We want the shear strain between [010] and [001] at which CoNiSi2 (P2_1) has a mean nearest-neighbour distance of 2.3185 Å, to within 0.0005 Å. To find it we run PBEsol in SIESTA 5.4.2 at several settings. The setup allows runs at 0, +1.8, +3.6 and +5.4 % and at nothing in between.

The first run, at 0 %, gives 2.3225 Å. Because the first run already used an extreme setting and its value was too high, the search can only move in one direction. We tried +3.6 % next, which gives 2.3187 Å. This is within the tolerance, and the search is complete after two runs.